This search looked for a crystal among 9 single layers whose ionisation energy came to 5.75 eV within 0.10 eV, calculating each candidate in turn with PBE+D4 in CP2K 2026.2. The geometries used here came from an earlier relaxation with PBE+D3(BJ). Values of the band gap, taken from earlier calculations, were available for all candidates and are listed below.

| candidate | band gap (eV) |
|---|---|
| CuCl2 | 1.04 |
| Tl2O | 0.89 |
| Bi2Te3 | 0.98 |
| Sb2TeSe2 | 0.83 |
| CdSbSe3 | 0.91 |
| GaSe | 2.00 |
| In2Cd2O5 | 0.92 |
| AlCl3 | 5.47 |
| As4Se3S3 | 0.86 |

Since earlier results for single layers had mostly paired a larger band gap with a higher ionisation energy, this relation was used to pick the next candidate.

First, In2Cd2O5 was calculated, giving 7.92 eV. Since the value was above the target, the search moved to a smaller band gap with Sb2TeSe2, at 0.83 eV, which gave 5.38 eV. A result that low called for a larger band gap. The next candidate, CdSbSe3, with a band gap of 0.91 eV, gave 5.71 eV. This crystal was the one sought, and no further candidates were examined.